We sought, among 10 crystals of space group P4/mmm, one with an elastic constant C11 of 387 GPa, within 10 GPa. The elastic constant C11 was calculated for one candidate at a time, using PET-OMAD-S in UPET. As a starting point, the following table gives the volume per atom of each candidate from earlier calculations.

| candidate | volume per atom (Å³) |
|---|---|
| Ti3Pd5 | 15.03 |
| LaAgPb5 | 28.97 |
| AlRh2Mo | 13.69 |
| K2PtBr4 | 33.10 |
| CsN3 | 21.88 |
| TiRu6Mo | 13.79 |
| Al5Sb4As | 20.93 |
| Sr6TeCN2 | 25.06 |
| LaAu3 | 21.84 |
| Cu6AsP | 12.09 |

In earlier results for crystals of space group P4/mmm, those with a larger volume per atom were mostly found to have a lower elastic constant C11, and the candidates were selected accordingly. Starting with AlRh2Mo, we obtain an elastic constant C11 of 417 GPa. Being too high, the value calls for a larger volume per atom. For Ti3Pd5, with 15.03 Å³, the result is 178 GPa. Following the linear estimate of about 13.86 Å³ for the volume per atom, the next candidate was TiRu6Mo (13.79 Å³), which yields 384 GPa. Since its value matches the target of 387 GPa within the tolerance, this crystal is the one that was looked for.